One candidate at a time, MACE-MPA-0 calculations in MACE 0.3.16 give the maximum zone-centre phonon frequency without LO shift of 11 crystals that contain cobalt, until one reaches 617 cm⁻¹ within 20 cm⁻¹.

Earlier calculations give the mean nearest-neighbour distance of each candidate:

\begin{tabular}{lrr}
\hline
candidate & structure & mean nearest-neighbour distance (Å) \\
\hline
HfAlCo2 & P4/mmm & 2.5867 \\
NbCo3Ir3Mo & Pm & 2.6045 \\
AlCo2Ag & P-6m2 & 2.5295 \\
Fe2CoGe & F-43m & 2.4870 \\
MgTiCo6C2 & P4/mmm & 2.0224 \\
Al2CoCu2 & Imm2 & 2.4776 \\
Co5Si3Ge2 & P2/m & 2.3805 \\
FeCoB2 & Imma & 1.9506 \\
CoCuIr4O8 & F-43m & 2.0421 \\
Fe2CoNi & Cmmm & 2.5221 \\
TiTa2NbCo8 & R3m & 2.5050 \\
\hline
\end{tabular}

Among crystals that contain cobalt, a larger mean nearest-neighbour distance has mostly gone with a lower maximum zone-centre phonon frequency without LO shift in earlier results, and the search uses this.

The calculation for HfAlCo2, the first candidate, gives 327 cm⁻¹. To raise the result, we choose CoCuIr4O8, whose mean nearest-neighbour distance of 2.0421 Å is smaller. The calculation gives 483 cm⁻¹. This is too low, so a crystal with a smaller mean nearest-neighbour distance is next: FeCoB2, with 1.9506 Å. It gives 792 cm⁻¹. A straight line through the last two results puts the target at a mean nearest-neighbour distance of about 2.0024 Å. Of the remaining candidates, MgTiCo6C2 comes nearest, with 2.0224 Å, and it gives 614 cm⁻¹. This crystal is therefore the one sought, and the search ends after four runs.